This section determines the share of Se replaced by S for which GeSe2 (I-42d) has a formation energy of -0.231 eV/atom, with a tolerance of 0.005 eV/atom. The calculations were done with VASP at the PBEsol level. Only the settings 0, 25, 50, 75 and 100 % can be run.

Run 1 at 25 % gives -0.248 eV/atom. As the value is too low and one run gives no direction, a second calculation is performed at 0 %, with the result -0.221 eV/atom. Settings 0 % and 25 % are adjacent among those available, and the target of -0.231 eV/atom lies between their results. Neither result is within the tolerance. The closest is that of 0 %, at -0.221 eV/atom. Linear interpolation between the two results reaches -0.231 eV/atom at about 9 %.